## Search over biaxial strain in the (100) plane for the volume per atom of Ti6CN5 (C2/m)

At which biaxial strain in the (100) plane does Ti6CN5 (C2/m) have a volume per atom of 9.776 Å³? Tolerance 0.020 Å³. Runs use r2SCAN in VASP. Settings are limited to -1, 0, +1 and +2 %. Other values cannot be run.

First run at 0 %: 9.633 Å³.

The result is too low. From physics, stretching a crystal usually gives it more volume. So the search goes to +2 %. It gives 9.906 Å³.

A line through the last two points hits the target near +1.0 %. Closest option is +1 %. Got 9.769 Å³.

This meets the target of 9.776 Å³. Done after three runs.